This search looks for the pressure that brings the shortest interatomic distance of W (bcc) to 2.720 Å, to within 0.002 Å, using LDA calculations in the unnamed code. The set of permitted settings is limited to -2, 0, 4.5 and 15 GPa.

The search starts at 0 GPa, where the result is 2.715 Å.

It is known that pressure usually brings the atoms closer together. As the value so far is too low, −2 GPa is the appropriate next setting. It yields 2.721 Å.

That lies within the tolerance, which ends the search.